We have 12 crystals that contain phosphorus and want the one whose shear modulus is 79 GPa, within 5 GPa. Each candidate gets its own HSE06 calculation in the unnamed code, one after another.

Each candidate's volume per atom is already known from earlier calculations, and the table below lists them:

```
candidate           volume per atom (Å³)
MoP2 (Cmc2_1)                       14.4
CrMoP2 (P-6m2)                      13.0
Al2B4Sb2AsP3 (Cm)                   17.0
Ga4Cu2P2Se3S (C2)                   21.0
GaRh5P (P4/mmm)                     13.7
Al5InP6 (C222)                      21.3
Ga4Cu2P2SeS3 (C2)                   20.0
MoP (NiAs type)                     14.1
Mo3As2P (P-62c)                     15.2
Al3CuP2Se2 (P-4m2)                  21.2
Al3CuP2S2 (P-4m2)                   19.6
Zn3Si2GeP6 (C2)                     19.4
```

So, going by earlier results for crystals that contain phosphorus, a larger volume per atom mostly means a lower shear modulus, and that is how the candidate is chosen.

The first candidate is Ga4Cu2P2SeS3, with a shear modulus of 41 GPa. The value is too low. The next choice is therefore Al2B4Sb2AsP3, which has a smaller volume per atom of 17.0 Å³, and its result is 81 GPa. So this is the crystal we were looking for.